This section finds, by MACE-MPA-0 calculations in MACE 0.3.16, the strain along [001] under uniaxial stress at which the mean nearest-neighbour distance of Cr2NiSe4 (spinel) comes within 0.0004 Å of 2.3740 Å. Calculations are available only at -1.5, -0.75, 0, +0.75 and +1.5 %.

The first run, at +0.75 %, gives 2.3722 Å.

The result is too low. The next setting, +1.5 %, was taken on the side indicated by the fact that stretching a crystal usually moves its atoms apart. It gave 2.3742 Å.

This is within the tolerance of the target, and the search ends.

Exactly 2.3740 Å corresponds, by interpolation between the runs, to about +1.425 %.